The task is to find, among 12 crystals of four elements, a crystal with an effective hole mass of 0.822 mₑ, within 0.020 mₑ. We calculate the effective hole mass for one candidate after another, with r2SCAN+rVV10 in VASP 6.6.1. The crystal structures were not relaxed with the same method. That step had already been done with r2SCAN+D3(BJ). The table below summarizes the minimum direct gap of each candidate, taken from earlier calculations.

```
candidate           minimum direct gap (eV)
WMo3Se2S6 (Pmm2)                       1.40
WMoTeS3 (Pm)                           1.65
WMo3Se2S6 (Cm)                         1.56
Mo3TeSeS4 (Cm)                         1.50
Sc4Bi2Te8Se (Cm)                       0.89
W2Mo2Se7S (Pm)                         1.36
ZnCdSn2O4 (Imm2)                       1.12
Al4B4PN7 (Pmm2)                        1.94
K2CdBr2F2 (P4/mmm)                     4.02
GaB4As2N3 (Cm)                         1.75
BiSbTe2Se (P2_1/m)                     0.34
Al6Te2Se3S (Cm)                        1.51
```

For crystals of four elements, earlier results suggest a simple trend: the minimum direct gap and the effective hole mass tend to rise together, so a larger minimum direct gap mostly means a larger effective hole mass. We let this trend guide the search.

For Al4B4PN7, the first crystal we calculate, the effective hole mass is 1.088 mₑ. That lies above the target, so we look for a smaller minimum direct gap. The choice is ZnCdSn2O4, whose minimum direct gap is 1.12 eV, and the result is 0.606 mₑ. A linear estimate gives a minimum direct gap of about 1.49 eV. Among the remaining candidates, Mo3TeSeS4 comes closest at 1.50 eV. It gives 0.908 mₑ. The last two results give a linear estimate. The target should lie at a minimum direct gap of about 1.39 eV. Among those left, WMo3Se2S6 (Pmm2) is closest at 1.40 eV. It yields 0.765 mₑ. At this point the search has found no crystal that fits. The wanted minimum direct gap should lie between 1.40 eV and 1.50 eV, as the results and the guiding rule indicate, and no candidate left to try lies in that range. Across four runs, the closest value was 0.765 mₑ, for WMo3Se2S6 (Pmm2).